Among 14 indium-doped crystals, a crystal is sought whose substitution energy equals 0.940 eV to within 0.200 eV. Candidates are calculated one after the other with PET-OMat-S+D3(BJ) in UPET 0.3.1. The table below gives, for each candidate, the distance to the site's neighbours from earlier calculations.

| candidate | crystal structure | defect | mean distance to neighbours (Å) |
|---|---|---|---|
| ZrSn2S6 | – | In-doped, sheet, cell of 27 atoms | 2.6476 |
| Mg2Ge | antifluorite | In-doped, cell of 24 atoms | 2.7982 |
| AlN | P6_3/mmc | In-doped, cell of 32 atoms | 2.1316 |
| MgGa2GeN4 | Pmm2 | In-doped, +2% biaxial strain in the (001) plane, cell of 32 atoms | 2.1311 |
| SiPbC2 | R3m | In-doped, −1% biaxial strain in the (0001) plane, cell of 28 atoms | 2.1761 |
| MgZn3SeS3 | R3m | In-doped, cell of 32 atoms | 2.4965 |
| Mg5Zn2O7 | C2/m | In-doped, cell of 42 atoms | 2.2108 |
| Rb2SnBr6 | Fm-3m | In-doped, cell of 36 atoms | 2.6963 |
| SrHfSb2Te2 | P4mm | In-doped, cell of 24 atoms | 3.0169 |
| Zn3SeS2 | P3m1 | In-doped, cell of 36 atoms | 2.5597 |
| Si3Ge3N8 | Imm2 | In-doped, cell of 28 atoms | 2.0346 |
| WS2 | R3m | In-doped, cell of 48 atoms | 2.5551 |
| AlGa5As6 | P3m1 | In-doped, cell of 36 atoms | 2.6045 |
| Hg3TeS2 | P3m1 | In-doped, cell of 24 atoms | 2.6138 |

Within indium-doped crystals, earlier results show a lower substitution energy mostly accompanying a larger distance to the site's neighbours, which guides the selection.

The first candidate is In-doped Rb2SnBr6, whose substitution energy comes out as 0.673 eV.

The result lies below the target. Moving to a smaller distance to the site's neighbours, the next candidate is In-doped Hg3TeS2, at 2.6138 Å, and it gives -0.744 eV.

The value obtained for In-doped Hg3TeS2 departs from the target rather than approaching it. This shows that the distance to the site's neighbours is not the only relevant factor, and further candidates are considered. As the value falls short of the target, the next candidate is chosen with a smaller distance to the site's neighbours. This is In-doped Mg5Zn2O7 (2.2108 Å), which yields 2.006 eV.

The result lies above the target. Moving to a larger distance to the site's neighbours, the next candidate is In-doped MgZn3SeS3, at 2.4965 Å, and it gives 1.114 eV.

This crystal is therefore the one sought, and the search ends.